### Matching a set density of states near the Fermi level within a group of films that contain titanium

Which of 15 films that contain titanium has a density of states near the Fermi level of 0.511 states/eV per atom, within 0.020 states/eV per atom? We calculate the density of states near the Fermi level for one candidate at a time. Each run uses PBEsol in VASP 6.6.1.

Earlier calculations give the mean nearest-neighbour distance of every candidate. These values are listed below.

```
candidate        crystal structure                     film  mean nearest-neighbour distance (Å)
TiPt(100)                     Pmma                   11.4 Å                               2.6466
TiNiSi2(001)                  Pmmn                    9.7 Å                               2.3515
TiCo(110)                        –  12 Å, Ti at the surface                               2.4721
TiWO4(100)                  Pmn2_1                    7.1 Å                               1.8776
ZrTiSi2Ge2(100)                 C2                    6.5 Å                               2.5847
TiTaNi2Si4(100)                  –   8 Å, Ta at the surface                               2.3845
TiWSi2Ge2(100)                  C2                    8.3 Å                               2.5280
TiW2(11-20)              CdI2 type                    8.9 Å                               2.6274
TiNi(010)                   P2_1/m                   11.9 Å                               2.4503
TiAl2Co(11-20)                 R3m                    4.3 Å                               2.4019
HfTiN2(110)                 P4/mmm                   10.9 Å                               2.1319
TiAl(100)                   P4/nmm                    9.8 Å                               2.7104
Ti2Nb3CN4(010)                Immm                    6.5 Å                               2.0892
TiIrO4(010)                   Cmmm                    6.5 Å                               1.9066
Ti4CN3(11-20)                 R-3m                    6.0 Å                               2.0023
```

Earlier data on films that contain titanium help here. In these, the density of states near the Fermi level is mostly higher where the mean nearest-neighbour distance is larger. This tells us which candidate to try.

We begin with TiAl2Co(11-20), which gives 0.936 states/eV per atom. We are above the target. Next is TiWO4(100), with a smaller mean nearest-neighbour distance of 1.8776 Å. Its result is 0.423 states/eV per atom. Draw a straight line through the last two points. It meets the target at a mean nearest-neighbour distance of about 1.9675 Å. We take Ti4CN3(11-20), with 2.0023 Å, which gives 0.499 states/eV per atom. The result is close enough to the target. This crystal is the answer.